## Co (hcp): finding the pressure that gives a target c-axis product of resistivity and mean free path

At which pressure does the c-axis product of resistivity and mean free path of Co (hcp) come to 4.620 ×10⁻¹⁶ Ω m², within 0.004 ×10⁻¹⁶ Ω m²? We answered this with PBEsol calculations in Quantum ESPRESSO. Only 0, 2.5, 5, 7.5 and 10 GPa are available as settings for the runs.

The run at 10 GPa gives 4.612 ×10⁻¹⁶ Ω m².

The result of the first run was too low. That run used a setting at the end of the range, so only one side was left to search. With 7.5 GPa, the value was 4.622 ×10⁻¹⁶ Ω m².

This meets the target within the tolerance. The search required two runs.

Interpolated between runs, 4.620 ×10⁻¹⁶ Ω m² is reached at about 8.00 GPa.